The aim is to find the pressure at which AlFeO3 (R32) has a mean nearest-neighbour distance of 1.8775 Å to within 0.0008 Å, using PBEsol in the unnamed plane-wave code. The settings open to us are limited to 0, 2, 4 and 6 GPa.

We started at 0 GPa, which gives 1.8833 Å. At this stage the value is too high. Given that pressure usually brings the atoms closer together, the next setting is 4 GPa, at 1.8727 Å. A straight line through the last two runs reaches the target at about 2.2 GPa. The nearest available setting is 2 GPa, which gives 1.8779 Å. Close enough to 1.8775 Å, so the search is complete.